**Searching crystals that contain scandium for a target formation energy**

Using LDA in CP2K 2026.2, we calculate the formation energy of 11 crystals that contain scandium one after the other until one of them comes within 0.08 eV/atom of -1.47 eV/atom. The candidates and their mean nearest-neighbour distance, as known from earlier calculations, are these:

| candidate | structure | mean nearest-neighbour distance (Å) |
|---|---|---|
| Sc2Ge2Te5 | R3m | 2.80 |
| Sc4Te3Se3 | C2/m | 2.68 |
| Sc2GaInO6 | R-3 | 2.01 |
| Sc2AlInN4 | P-4m2 | 2.02 |
| ScInO3 | P3m1 | 2.10 |
| Y2Sc3N5 | C2/m | 2.25 |
| Sc2Sb2Te3S3 | Cm | 2.67 |
| ScBN2 | P-62m | 1.62 |
| Y2ScInN4 | Cm | 2.28 |
| ScAlO3 | R3c | 1.89 |
| ScInN2 | I4_1/amd | 2.21 |

To choose among the candidates, we relied on a trend seen in earlier results for crystals that contain scandium: a larger mean nearest-neighbour distance mostly comes with a higher formation energy. We start with ScAlO3, which gives -3.63 eV/atom. Since the value is too low, the next choice is Sc4Te3Se3, with a larger mean nearest-neighbour distance of 2.68 Å. Its result is -1.47 eV/atom. That matches the target of -1.47 eV/atom, and the search stops after two runs.